The aim is to find the biaxial strain in the (111) plane at which the lattice thermal conductivity at 300 K of BaF2 (fluorite) reaches 6.6 W/(m K), within 0.1 W/(m K). Calculations with PET-OMat-S in UPET 0.3.1 are used to answer this. Calculations are available only at -3, -2, -1 and 0 %, so the question can be answered only for these settings.

The first run, at 0 %, gives 5.1 W/(m K). Because the opening run at the extreme end of the range already produced a value below the target, the search could move in one direction only. At -2 % the result was 6.3 W/(m K). Although the last step went the right way, it fell short, so the next run is made further on at -3 %. It yields 6.6 W/(m K). Since the target of 6.6 W/(m K) is met within the tolerance, the search stops here.